At which pressure does the volume per atom of MgZnO2 (P3m1) reach 11.141 Å³, within 0.060 Å³? This is answered here by calculations with MACE-MPA-0 in MACE 0.3.16. Calculations are available only at the following settings: 0, 5, 10 and 15 GPa.

A first calculation at 0 GPa yields 12.259 Å³. Because pressure lowers the volume per atom, a result that is too high tells us which side to search on. The next run uses 5 GPa and gives 11.821 Å³.

A straight line through the last two runs reaches the target at about 12.8 GPa. The nearest available setting is 15 GPa, which gives 11.134 Å³. That result is close enough to the target of 11.141 Å³, and no further runs are needed.

The following table gathers the runs from the text above, kept in the order in which they were done.

```
pressure (GPa),volume per atom (Å³)
0,12.259
5,11.821
15,11.134
```